Task: find the pressure at which the lattice parameter a of CdSnO2 (P4mm) reaches 3.97 Å, within 0.01 Å. Calculations with rev-vdW-DF2 in VASP answer this. The answer must come from runs at 0, 1, 2 and 3 GPa, since these are the only settings that can be computed.

Starting at 0 GPa gives 4.01 Å. The value is too high. Since pressure usually shortens the lattice parameters, the next run uses 1 GPa, which gives 3.97 Å. The result lies within the tolerance, and no further runs are needed.